Setting the density of Cu3Ag (C2/m) by way of the biaxial strain in the (001) plane

The target for Cu3Ag (C2/m) is a density of 9.334 g/cm³, within 0.009 g/cm³. The setting to find is the biaxial strain in the (001) plane, and EAM calculations in LAMMPS 22 Jul 2025 are used for it. Keep in mind that runs are restricted to -1.2, 0, +1.2 and +2.4 %.

The first run, at 0 %, gives 9.266 g/cm³. The value so far is too low. Since stretching a crystal usually lowers its density, the next setting to try is -1.2 %. It gives 9.335 g/cm³. This meets the target, and we stop.